Looking through crystals that contain antimony for the right maximum zone-centre phonon frequency without LO shift

Which of these 11 crystals that contain antimony has a maximum zone-centre phonon frequency without LO shift of 111.1 cm⁻¹, within 20.0 cm⁻¹? I calculated the maximum zone-centre phonon frequency without LO shift one candidate at a time with PET-OMAD-S in UPET.

For each candidate, the mean nearest-neighbour distance from earlier calculations is as follows.

```
candidate    structure  mean nearest-neighbour distance (Å)
YInSb2N4          Pmm2                                 2.25
BiSbTe3           Immm                                 3.06
GaBSbAs           P3m1                                 2.27
GaSb            P4/mmm                                 3.17
GaPt6Sb         P4/mmm                                 2.76
AlInSbN            R3m                                 2.15
AlGa2In2Sb5        R3m                                 2.69
AlIn2Sb2N         Imm2                                 2.42
Ga2In2SbP3        Amm2                                 2.46
Co2Sb2SO            Pm                                 2.20
Bi3Sb2Te5         R-3m                                 3.15
```

Guide for the choice: in earlier results for crystals that contain antimony, those with a larger mean nearest-neighbour distance mostly have a lower maximum zone-centre phonon frequency without LO shift. The first run is for AlGa2In2Sb5: 308.8 cm⁻¹. Too high. Going to a larger mean nearest-neighbour distance, I picked BiSbTe3 (3.06 Å), which gives 144.1 cm⁻¹. The last two results, joined by a straight line, point to a mean nearest-neighbour distance of about 3.13 Å. Among the candidates left, Bi3Sb2Te5 is nearest, with 3.15 Å, and gives 115.5 cm⁻¹. That matches the target of 111.1 cm⁻¹, and the search is done after three runs.